Task: find which of 10 crystals of space group Im-3m has a shear modulus of 91.28 GPa, within 3.00 GPa. Shear modulus is calculated one candidate at a time with SevenNet-l3i5 in SevenNet.

The table lists the mean nearest-neighbour distance of every candidate, taken from earlier calculations.

| candidate | mean nearest-neighbour distance (Å) |
|---|---|
| Cs3KBr4 | 3.75 |
| Y4InCu3 | 3.10 |
| RuW7 | 2.75 |
| Mn3AlNi4 | 2.52 |
| Fe5Mo3 | 2.54 |
| CsK3Br4 | 3.60 |
| Mg4Ag3Au | 2.88 |
| Ba4Zr3HfO12 | 2.29 |
| Al7Pd3 | 2.59 |
| MnAl3Ni4 | 2.50 |

Earlier results for crystals of space group Im-3m show that those with a larger mean nearest-neighbour distance mostly have a lower shear modulus. This guides the choice of the next candidate.

1. First run: Mn3AlNi4, giving 38.67 GPa.
2. Ba4Zr3HfO12 follows, chosen for its smaller mean nearest-neighbour distance of 2.29 Å. Result: 90.67 GPa.

The target is met within the tolerance, and this crystal ends the search.